# Screening crystals that contain sulfur for a given minimum direct gap

Among 9 crystals that contain sulfur, one with a minimum direct gap of 0.7 eV, within 0.1 eV, is sought. Candidates are calculated one at a time with LDA in SIESTA. The calculations start from structures already relaxed with PBEsol. The table gives the mean atomic mass, already known, for every candidate.

| candidate | mean atomic mass (u) |
|---|---|
| LiGaS2 (Pmn2_1) | 35.2 |
| MgPbSeS (Pmm2) | 85.6 |
| Zn3Cd3SeS5 (P3m1) | 64.4 |
| Cs2Pt3Se2S2 (Fmm2) | 119.2 |
| ZnAl2S4 (spinel) | 35.4 |
| MgZn2S3 (P3m1) | 41.9 |
| KInP2S7 (C2) | 40.0 |
| CaCdS2O8 (Amm2) | 28.7 |
| ZnS (P6_3mc) | 48.7 |

Earlier results for crystals that contain sulfur link mean atomic mass and minimum direct gap: where the mean atomic mass is higher, the minimum direct gap is mostly smaller. This rule guides the search.

The first candidate is MgPbSeS, and its minimum direct gap comes out as 0.2 eV. That lies below the target. Choosing a lower mean atomic mass leads to Zn3Cd3SeS5, at 64.4 u, which gives 0.7 eV. It is therefore the crystal that was sought, and no further candidates need checking.